The aim was to find, among 14 films with (11-20) faces, a crystal whose electron affinity is 4.130 eV to within 0.070 eV. Each candidate was calculated separately using PBE in GPAW 26.7.0. From earlier calculations, the band gap is already available for all candidates:

```
candidate          crystal structure                   film  band gap (eV)
Zr2Rh2BiSb(11-20)                R3m                  9.0 Å            0.2
Al2GaP3(11-20)                  P3m1                  7.7 Å            1.4
InCuTe2(11-20)                  P3m1                  6.6 Å            0.4
Li4CdP2(11-20)                  R-3m                  6.6 Å            0.9
YAl3N4(11-20)                   P3m1                  4.9 Å            1.6
MgZn4S5(11-20)                     –  8 Å, S at the surface            2.6
SiGe(11-20)                 wurtzite        3.9 Å, H-capped            3.0
AlInSbN(11-20)                   R3m                  3.9 Å            1.4
CsNaCl2(11-20)                  R-3m                 11.1 Å            4.2
Si2GeC(11-20)                   P3m1                  7.0 Å            0.2
SiSn3(11-20)                     R3m        6.7 Å, H-capped            1.0
AlBiO3(11-20)                    R3c                  8.1 Å            2.8
ZnGeSeC(11-20)                   R3m                  3.5 Å            1.6
ZnCdSe2(11-20)                   R3m                  6.3 Å            1.6
```

Among films with (11-20) faces, a larger band gap has generally gone together with a smaller electron affinity in earlier results. The selection here is guided accordingly. The first candidate is AlInSbN(11-20), with a calculated electron affinity of 3.738 eV. The value is too low. Moving to a smaller band gap, the next candidate was Li4CdP2(11-20), with 0.9 eV, and it gave 3.265 eV. The result for Li4CdP2(11-20) moved away from the target, against the rule of thumb, so the band gap is evidently not all that counts. Since the result is below the target, I chose a crystal with a smaller band gap, namely Si2GeC(11-20) (0.2 eV), which gave 4.360 eV. That is too high, so the next candidate should have a larger band gap: InCuTe2(11-20), at 0.4 eV. It gave 4.147 eV. The target is met by InCuTe2(11-20), with 4.147 eV. In total, four runs were needed.